# Finding the share of Zn replaced by Ga at which Zn3Te2Se (Cm) reaches a target distance to the site's neighbours

The task is to find the share of Zn replaced by Ga at which Zn3Te2Se (Cm) has a distance to the site's neighbours of 2.59 Å, to within 0.01 Å. Each run uses PBEsol in VASP 6.6.1. Runs can only be done at 0, 5.56, 8.33 and 16.67 %. Nothing in between is available.

Starting at 5.56 %, the calculation returns 2.66 Å. This is too high, and a single run does not show which way to go. A second run at 8.33 % gives 2.68 Å. The last step went the wrong way, so the next run is at 0 %, on the other side. It gives 2.59 Å. The target of 2.59 Å is met within the tolerance, and the search finishes after three runs.